## Searching crystals that contain vanadium for a target bulk modulus

The goal is a bulk modulus of 134.46 GPa, within 6.00 GPa, among 11 crystals that contain vanadium. Each candidate is calculated in turn, using PET-OMAD-S in UPET 0.3.1.

Known values of the formation energy, taken from earlier calculations, are given for all candidates in the table.

```
candidate        formation energy (eV/atom)
V2RuW (Heusler)                       −0.21
TaNb2V3C6 (P-6)                       −0.06
VW3 (Fm-3m)                           −0.07
NbV3SiC3 (Immm)                       −0.07
VInHg2As4 (I-4)                        0.09
ZrNbV4 (Cm)                            0.02
ZrHfV4 (Cm)                            0.04
NbVC2 (C2/m)                          −0.53
Ta3NbV2N6 (P3)                        −1.25
HfV2SiC4 (P3m1)                       −0.01
Zr2VCN2 (I4mm)                        −1.29
```

Among crystals that contain vanadium, a higher formation energy has mostly gone with a lower bulk modulus in earlier results, and the search uses this as a guide.

We start with NbV3SiC3, which gives 229.81 GPa. Above target, so we choose a higher formation energy. VInHg2As4 (0.09 eV/atom) gives 61.42 GPa. A straight line through the last two results puts the target at a formation energy of about 0.02 eV/atom. Of the candidates left, ZrNbV4 comes nearest with 0.02 eV/atom, and it gives 143.99 GPa. With the result too high, we turn to ZrHfV4, which has a higher formation energy (0.04 eV/atom). Result: 132.04 GPa. This crystal is the one sought, so the search ends after four runs.